This section identifies a crystal among 11 point defects in crystals that contain niobium whose substitution energy equals 5.1 eV within 0.2 eV. Each candidate is calculated in turn with r2SCAN in VASP. The table below gives the change in volume per atom of every candidate from earlier calculations.

| candidate | crystal structure | defect | change in volume (%) |
|---|---|---|---|
| TaNbMo4P6 | Cm | Sb-doped, cell of 24 atoms | 2.95 |
| TaNbMo2P4 | Amm2 | Pb-doped, cell of 24 atoms | 4.68 |
| Ta3Nb | Fm-3m | Ti-doped, cell of 32 atoms | -0.20 |
| LiNbO3 | R3c | Sn-doped, cell of 40 atoms | 4.87 |
| TaNbN | P31m | B-doped, cell of 27 atoms | 1.14 |
| Nb2InC | P6_3/mmc | N-doped, cell of 32 atoms | -0.40 |
| Nb2VCN2 | P-6m2 | Bi-doped, cell of 24 atoms | 6.02 |
| Ta5NbN6 | Pmm2 | O-doped, cell of 24 atoms | 0.17 |
| NbN | WC type | Sb-doped, cell of 36 atoms | 1.21 |
| TaNbCo6 | Fm-3m | Mo-doped, cell of 32 atoms | -0.54 |
| Hf2NbCN2 | P3m1 | Zr-doped, cell of 24 atoms | 0.36 |

For point defects in crystals that contain niobium, a larger change in volume per atom mostly goes with a higher substitution energy in earlier results. We use this trend to choose the next candidate. N-doped Nb2InC comes first, with a calculated substitution energy of -0.7 eV. To bring the value up, we move to Pb-doped TaNbMo2P4, which has a larger change in volume per atom (4.68 %). Its result is 5.1 eV. This makes it the crystal sought, and the search stops here.